Task: find the share of Te replaced by Se at which the volume per atom of BaTe (rock salt) reaches 38.9 Å³, within 0.3 Å³. Calculations use PBEsol in VASP. The search is confined to 0, 25, 50, 75 and 100 %, since runs are possible at these settings only.

The initial calculation is made at 25 % and returns 40.3 Å³. This is too high, and the direction is not yet known. A second run at 50 % gives 38.7 Å³. This is within tolerance of the target, and the search ends.